We're looking among 11 crystals that contain copper for one with a formation energy of -0.68 eV/atom, give or take 0.03 eV/atom. Each candidate is calculated with PET-MAD-S 1.6 in UPET 0.3.1, one after the other. So before starting, here is the volume per atom of each candidate, as found in earlier calculations.

```
candidate   structure  volume per atom (Å³)
Zn2Cu3           R-3m                  12.4
Cu4PbP10          R3m                  18.7
CuInS2          I-42d                  21.2
BeCuSn2As4        I-4                  23.0
InCuPd2          P3m1                  16.2
TlCuSeS           P-4                  23.8
KY2CuS4          Cmcm                  22.8
LaAl3Cu          I4mm                  19.5
AlCu6Sn          Pmm2                  13.0
NbCu2          P6_422                  14.1
CuInS2           P3m1                  21.2
```

So for crystals that contain copper, the earlier results suggest a rule: when the volume per atom is larger, the formation energy is mostly lower. We use that to pick candidates.

1. First we calculate Zn2Cu3. The result is -0.02 eV/atom.
2. The value is above the target, so we move to InCuPd2, with its larger volume per atom of 16.2 Å³. It gives 0.03 eV/atom.
3. The rule of thumb doesn't hold for InCuPd2: the result got further from the target, so other things matter besides the volume per atom. Since that's too high, we look for a larger volume per atom. For CuInS2 (I-42d) the volume per atom is 21.2 Å³, and the result is -0.66 eV/atom.

That is within the tolerance, so this crystal is the one we were looking for, found after three runs.